The target is a density of 6.65 g/cm³ for GeSnO4 (Cmmm), within 0.01 g/cm³. The corresponding biaxial strain in the (001) plane is located by a sequence of rigid-ion Morse calculations in LAMMPS 22 Jul 2025. The available runs are restricted to -0.5, 0, +0.5 and +1 %, and no intermediate settings can be computed.

Starting at −0.5 %, the calculation returns 6.69 g/cm³. The current value is too high. It is known that stretching a crystal usually lowers its density. The search therefore moves to 0 %, which yields 6.64 g/cm³.

Since this is within the tolerance, the search terminates here, having required two runs. Interpolation between the runs places the setting for exactly 6.65 g/cm³ at about −0.100 %.